Among 14 crystals that contain nitrogen, I look for one with an effective electron mass of 0.291 mₑ, allowing 0.020 mₑ either way. Each candidate is calculated separately with PBEsol in SIESTA 5.4.2. For the structures themselves I relied on a prior relaxation with r2SCAN.

Earlier calculations give the minimum direct gap of each candidate, listed in the table below.

| candidate | minimum direct gap (eV) |
|---|---|
| Sc2AlIn2N5 (C2/m) | 1.6 |
| AgC2N3 (Cmcm) | 3.2 |
| Y4InN5 (R-3m) | 1.1 |
| AlIn3N4 (Pm) | 0.4 |
| LuInN2 (I4_1/amd) | 1.0 |
| AlGaIn4N6 (Cm) | 0.7 |
| AlGa3InN5 (Cm) | 1.3 |
| Al3BN4 (Cm) | 3.5 |
| YAl4N5 (C2/m) | 2.2 |
| Sc4InN5 (R-3m) | 1.3 |
| Y2ScInN4 (Cm) | 1.3 |
| Hf3Si3N8 (Imm2) | 2.0 |
| Y2ScAlN4 (Cm) | 1.1 |
| Sc2InN3 (P-3m1) | 1.4 |

For crystals that contain nitrogen, earlier results suggest that the effective electron mass is mostly larger where the minimum direct gap is larger. I let this guide the search.

For Y2ScInN4, the first crystal I calculate, the result is 0.356 mₑ. Too high, so the next candidate should have a smaller minimum direct gap. I pick LuInN2, with 1.0 eV, which gives 0.127 mₑ. The value falls short of the target, so I move to Y4InN5, whose minimum direct gap of 1.1 eV is larger. The calculation gives 0.304 mₑ. With this crystal I have found the one with 0.291 mₑ, after three runs in all.